**Finding the biaxial strain in the (0001) plane that gives Cs2TiGe3O9 (P6_3/m) a wanted strain normal to the plane**

For Cs2TiGe3O9 (P6_3/m), we look for the biaxial strain in the (0001) plane that brings the strain normal to the plane to −0.4 %, within 0.1 %. Each setting is calculated with PBE, using VASP. Only the following settings can be run: -1.5, -0.75, +0.75 and +1.5 %.

The first run, at −0.75 %, gives 0.4 %. So far the result is too high. From physics we know that a crystal that is stretched in a plane usually gets thinner across it. Following that, the next run is at +0.75 %, which gives −0.4 %. Since this lies within the tolerance, the setting is accepted and the search ends.